Here the task is to find the biaxial strain in the (0001) plane that brings the band gap of WTe2 (P6_3/mmc) to 1.81 eV, with a tolerance of 0.01 eV. The runs are done with PBE0 in PySCF 2.15.1. Before these calculations, the structures had been relaxed with another method, namely rev-vdW-DF2. Runs are possible at -4.5, -3, -1.5 and 0 %, and at no other settings.

At 0 % I obtain 1.87 eV. My first run used a setting at one end of the range, and the value came out too high. That leaves settings on one side only, so I try -1.5 % next, which gives 1.81 eV. That meets the target 1.81 eV within the tolerance, and I stop.